Among 8 films that contain aluminium, one with an ionisation energy of 5.520 eV is sought. The tolerance is 0.020 eV. Calculations use LDA in VASP and cover one candidate per run. Before these calculations, all structures were relaxed with PBE. Known values of the band gap from earlier calculations are listed for all candidates.

```
candidate,crystal structure,film,band gap (eV)
AlIn5N6(10-10),P31m,15.8 Å,0.5
AlGaO3(100),C2/m,6.0 Å,3.0
AlBN2(11-20),P3m1,8.6 Å,2.7
AlGa2As3(100),I-4m2,10.2 Å,0.8
AlBAs2(110),C2/m,3.5 Å,0.2
GaAlAs2(11-20),R3m,6.1 Å,0.3
Al2InP3(11-20),P3m1,6.0 Å,0.6
GaAlN2(11-20),P3m1,4.8 Å,1.5
```

Guide for the search: earlier results for films that contain aluminium. In these, the ionisation energy is mostly higher where the band gap is larger. The first candidate is Al2InP3(11-20). Its ionisation energy comes out as 5.701 eV. Too high. The next pick is GaAlAs2(11-20), whose band gap is smaller, at 0.3 eV. It gives 5.409 eV. A straight line through the last two results puts the target at a band gap of about 0.4 eV. Among those left, AlIn5N6(10-10) comes nearest, at 0.5 eV. It gives 5.683 eV. After three runs, the search is closed without a result. By the guiding rule and the values obtained, the wanted crystal should have a band gap between 0.3 eV and 0.5 eV. No remaining candidate has a band gap in that range. The nearest value came from GaAlAs2(11-20), at 5.409 eV.